Which of the crystals of space group P-6m2 that contain arsenic has the required density of states near the Fermi level

We seek, among 14 crystals of space group P-6m2 that contain arsenic, a crystal whose density of states near the Fermi level is 0.67 states/eV per atom to within 0.03 states/eV per atom. Each candidate is calculated in turn using PBEsol in GPAW. From earlier calculations, the candidates have the following volume per atom:

| candidate | volume per atom (Å³) |
|---|---|
| Y2AlAs3 | 22.4 |
| Ca3TiAs2C | 22.3 |
| NbMoAs2 | 16.3 |
| CdGeAs4P2 | 18.7 |
| Ti6GaAs | 15.5 |
| AgSn2AsBr2 | 26.2 |
| Ba2Cu2AsP | 23.6 |
| Mg4CuAs3 | 21.0 |
| Mn2SbAs | 16.9 |
| Fe2AsBr | 16.6 |
| ZnCdAsCl | 24.1 |
| Mn2BiAs | 18.1 |
| Mg4AuAs3 | 21.5 |
| Mg4AgAs3 | 21.9 |

Earlier results for crystals of space group P-6m2 that contain arsenic show that those with a larger volume per atom mostly have a lower density of states near the Fermi level. This guides the choice of the next candidate. For ZnCdAsCl, the first candidate, the calculation gives 0.24 states/eV per atom. The result falls short of the target. We therefore choose CdGeAs4P2, whose volume per atom is smaller (18.7 Å³), and obtain 0.34 states/eV per atom. The result is below target, so a smaller volume per atom is called for. Ti6GaAs has 15.5 Å³ and comes out at 0.90 states/eV per atom. Linear estimate from the last two points: a volume per atom of about 16.8 Å³. The closest remaining candidate is Mn2SbAs, at 16.9 Å³, which gives 0.65 states/eV per atom. The result for Mn2SbAs, 0.65 states/eV per atom, satisfies the condition. The search ends after four runs.